GaGeBiSe4 (I-4m2): adjusting pressure to reach a given density

We looked for the pressure that brings the density of GaGeBiSe4 (I-4m2) to 6.677 g/cm³ (tolerance 0.020 g/cm³), calculating with PBE in the unnamed code. The settings open to us are limited to 0, 1, 2, 3 and 4 GPa.

A first calculation at 0 GPa yields 6.220 g/cm³. The value so far is too low. Since pressure raises the density, the next run uses 1 GPa, which gives 6.344 g/cm³. A straight line through the last two runs reaches the target at about 3.7 GPa. The nearest available setting is 4 GPa, which gives 6.674 g/cm³. That meets the tolerance, and the search finishes after three runs.